**Zn3CdTe4 (Amm2): locating a target volume per atom as a function of strain along [001] under uniaxial stress**

The strain along [001] under uniaxial stress required for the volume per atom of Zn3CdTe4 (Amm2) to reach 31.150 Å³, within a tolerance of 0.010 Å³, is located by a series of PBE runs in VASP. Only the settings 0, +0.8, +1.6 and +2.4 % were accessible to the calculations.

The search is started at +0.8 %, where 31.228 Å³ is obtained.

Because stretching a crystal usually gives it more volume and the current value was too high, 0 % was chosen for the next run, giving 31.156 Å³.

This result is within the tolerance, so the search was concluded.